Screening crystals of space group I-4m2 for a given density

This section searches 9 crystals of space group I-4m2 for a crystal with a density of 3.1 g/cm³, allowing a deviation of 0.2 g/cm³. Calculations with PBEsol in VASP are carried out for one candidate after another.

For all candidates, the mean atomic mass is available in advance, as shown below.

\begin{tabular}{lr}
\hline
candidate & mean atomic mass (u) \\
\hline
Al5In2P7 & 41.5 \\
AlSnBrN2 & 50.7 \\
Si7Pb3 & 81.8 \\
NbCoNiSi2 & 53.3 \\
LaTaSi2O8 & 42.0 \\
CdHg2Te3 & 149.4 \\
Si2C & 22.7 \\
MgCd4O5 & 55.4 \\
MnAuSb & 124.6 \\
\hline
\end{tabular}

Earlier results for crystals of space group I-4m2 show that those with a higher mean atomic mass mostly have a higher density. This guides the choice of candidates.

The first candidate is CdHg2Te3, whose density comes out as 7.2 g/cm³. Since the result is above the target, a crystal with a lower mean atomic mass is chosen next. This is MgCd4O5, whose mean atomic mass is 55.4 u, and its result is 6.0 g/cm³. This is too high, so the next candidate should have a lower mean atomic mass: Si2C, with 22.7 u. It gives 2.9 g/cm³. That result is within the tolerance, so this is the crystal that was sought.